This workflow looks for the biaxial strain in the (001) plane that brings the density of YNbO4 (P2_1) to 5.850 g/cm³, allowing a deviation of 0.010 g/cm³, and answers the question with PBEsol calculations in VASP 6.6.1. No runs can be made between the listed settings, which are -3, -2, -1 and 0 %.

The initial run is made at 0 % and returns 5.789 g/cm³. The value obtained so far is too low. Because stretching a crystal usually lowers its density, the search moves to -2 %, which gives 5.918 g/cm³. Drawing a straight line through the two most recent results puts the target near -0.9 %, so the next run uses the closest available setting, -1 %, and obtains 5.854 g/cm³. The result is within the tolerance, so the workflow accepts it and stops the search.

All of these runs are collected in the following table, in the sequence in which they were carried out.

\begin{tabular}{lr}
\hline
strain (\%) & density (g/cm³) \\
\hline
0 & 5.789 \\
-2 & 5.918 \\
-1 & 5.854 \\
\hline
\end{tabular}